## Setting the volume per atom of FeCo (WC type) through the choice of strain along [0001] under uniaxial stress

For FeCo (WC type), the strain along [0001] under uniaxial stress giving a volume per atom of 9.77 Å³ within 0.01 Å³ is located with PET-OMAD-S calculations in UPET 0.3.1. Runs exist for -1, 0, +1 and +2 % and for no other setting.

The calculation at 0 % comes first and gives 9.82 Å³. As stretching a crystal usually gives it more volume and the result so far is too high, the search moves to −1 %, giving 9.77 Å³. The result matches the target of 9.77 Å³ within tolerance, and no further runs are needed.